Which of 10 crystals of space group Pm-3m has a shear modulus of 9 GPa, within 1 GPa? We calculate shear modulus for one candidate at a time, at the PET-MAD-S 1.6 level with UPET.

Previously calculated values of the mean nearest-neighbour distance for all candidates are collected in the table that follows.

| candidate | mean nearest-neighbour distance (Å) |
|---|---|
| Ga3AlAs4 | 2.6557 |
| GePb3Se4 | 3.0390 |
| Sn4TeSe3 | 3.0648 |
| Te | 3.1890 |
| Ca3AsBr3 | 2.9625 |
| Bi | 3.2540 |
| Ca3AsCl3 | 2.8744 |
| Ca3AsI3 | 3.1125 |
| Ca4TeSe3 | 3.0310 |
| NbW3C4 | 2.1941 |

Among crystals of space group Pm-3m, a larger mean nearest-neighbour distance has mostly gone with a lower shear modulus in earlier results. The choice of candidates follows this trend.

We begin with Ca3AsBr3, obtaining 25 GPa. Since the value is too high, Ca3AsI3 is tried next, having a larger mean nearest-neighbour distance of 3.1125 Å. It yields 20 GPa. A larger mean nearest-neighbour distance is needed, and Te (3.1890 Å) is calculated next, returning 9 GPa. The result matches the target of 9 GPa, so this crystal is the one sought.